## The biaxial strain in the (001) plane that gives Zr2CN (C2/m) a chosen volume per atom

This search looks for the biaxial strain in the (001) plane that brings the volume per atom of Zr2CN (C2/m) to 13.343 Å³. A deviation of up to 0.040 Å³ is accepted. All runs use PET-MAD-S 1.6 in UPET. Only the settings 0, +1.2, +2.4 and +3.6 % were available for the runs.

The first run, at 0 %, gives 12.611 Å³.

The value obtained so far is too low. Since stretching a crystal usually gives it more volume, the search moves to +1.2 %. This run gives 12.841 Å³.

A straight line through the last two runs reaches the target at about +3.8 %. The nearest available setting is +3.6 %. It gives 13.323 Å³.

This is close enough to the target value of 13.343 Å³. The search therefore ends.